Searching crystals of space group R3 for a given minimum direct gap

Here the aim is to find, among 8 crystals of space group R3, one with a minimum direct gap of 2.525 eV, within 0.080 eV. The calculations use PBE in CP2K 2026.2 and cover one candidate at a time. All structures had first been relaxed with PBEsol.

The candidates and their known values of mean atomic mass are shown below.

| candidate | mean atomic mass (u) |
|---|---|
| Ce2SnPbO6 | 70.21 |
| ScAlGaInS6 | 44.88 |
| Lu4ScAl2GaO12 | 53.03 |
| Hf3Ge3N8 | 61.82 |
| TiWH2O6 | 32.97 |
| ScAlGaInSe6 | 73.03 |
| ScAlGaInO6 | 35.25 |
| Li2NbVO6 | 25.37 |

The choice is guided by earlier results. For crystals of space group R3, those with a higher mean atomic mass mostly show a smaller minimum direct gap. The search begins with ScAlGaInS6, which gives 1.375 eV. Since this is too low, Li2NbVO6 is chosen next. Its mean atomic mass, 25.37 u, is lower. It gives 2.674 eV. By a linear estimate, the target needs a mean atomic mass of about 27.61 u. Among the remaining crystals, TiWH2O6 is closest (32.97 u). It gives 2.501 eV. This crystal is the one sought. The search took three runs.